**Search among crystals that contain nitrogen for a target band gap**

The band gap of 9 crystals that contain nitrogen is calculated one by one with HSE06+D3(BJ)-ATM in the unnamed code until one comes to 3.93 eV within 0.20 eV. Before these calculations, all structures had been relaxed with PBEsol.

Known values of mean atomic mass for all candidates:

| candidate | mean atomic mass (u) |
|---|---|
| AlIn5N6 (P3m1) | 57 |
| Mg2SiSnN4 (Pm) | 31 |
| TaGaN2 (P3m1) | 70 |
| TiSiN2O (Cc) | 24 |
| TaInN2 (P3m1) | 81 |
| AlB5N6 (P3m1) | 14 |
| YAl2Ga3N6 (P3m1) | 36 |
| ScAl3Ga2N6 (Cm) | 29 |
| YSc4InN6 (Pm) | 39 |

Within crystals that contain nitrogen, earlier data link a higher mean atomic mass with a smaller band gap in most cases. This guides the choice, and the rule is not applied beyond crystals that contain nitrogen. A first calculation for TaInN2 yields 0.31 eV. Below target, so a lower mean atomic mass is needed. YAl2Ga3N6, at 36 u, gives 3.24 eV. Drawing a straight line through the last two results gives a mean atomic mass near 25 u. TiSiN2O, with 24 u, is the closest left and gives 3.81 eV. The search stops here, since this crystal meets the target. Total: three runs.